To identify a crystal with a formation energy of -1.9581 eV/atom (tolerance 0.0900 eV/atom) among 9 crystals that contain calcium, PBEsol calculations were run in VASP for one candidate at a time. The table below gives the volume per atom for each candidate, as obtained in previous calculations.

| candidate | volume per atom (Å³) |
|---|---|
| BaCaSn2O6 (Amm2) | 13.62 |
| CaGeH2O4 (I-42d) | 10.15 |
| Ca3Ce3Sn2 (Pmmm) | 27.89 |
| CaReBiSb (I4/mmm) | 23.84 |
| SrCaZr2O6 (Amm2) | 14.12 |
| CaScTlN2 (R3m) | 15.59 |
| CaAlPO (P6_3mc) | 17.29 |
| Ca2LaRuO6 (R-3) | 13.81 |
| Ca2PBr (R-3m) | 26.22 |

Earlier results for crystals that contain calcium showed that those with a larger volume per atom mostly had a higher formation energy. This guided the choice of candidates. The initial candidate, SrCaZr2O6, gave a formation energy of -3.3244 eV/atom. The result was too low, so a crystal with a larger volume per atom was chosen next: CaReBiSb, with a volume per atom of 23.84 Å³. It gave 0.0155 eV/atom. Fitting a straight line to the last two points gave a volume per atom of roughly 18.10 Å³ for the target. The candidate nearest to this, CaAlPO (17.29 Å³), gave -1.9616 eV/atom. This matched the target of -1.9581 eV/atom within the tolerance, so this crystal was the one being looked for.